### Screening crystals that contain potassium for a target minimum direct gap

The question is which of 11 crystals that contain potassium has a minimum direct gap of 4.7 eV, within 0.2 eV. I calculate the minimum direct gap for one candidate at a time with PBE in GPAW 26.7.0. Before these calculations, I had relaxed the crystal structures with PBEsol. The table lists the known mean atomic mass of each candidate.

```
candidate    structure  mean atomic mass (u)
KPH2SO3             Cm                 19.02
K2YTe2F           Cmmm                 73.55
KScTi2O6          Amm2                 27.58
KHSO4           P2_1/c                 19.45
K3ZnCl5         I4/mcm                 39.99
KScZr2O6        P4/mmm                 36.25
K2SnF6             P-3                 34.54
KBeSb         P6_3/mmc                 56.62
K5AgS3           P-62m                 44.39
RbKY2Cd2As4         Cm                 82.69
KLaHfTiO6        F-43m                 50.04
```

Among crystals that contain potassium, a higher mean atomic mass has mostly gone with a smaller minimum direct gap in earlier results. I let this guide my choice.

For the first candidate, KLaHfTiO6, the result is 2.5 eV. The last value is too low. I continue with KScTi2O6, whose mean atomic mass of 27.58 u is lower, and get 3.1 eV. The value is below the target. I move to KPH2SO3, whose mean atomic mass is lower (19.02 u), and obtain 4.8 eV. This crystal is the one I was looking for, so the search ends here.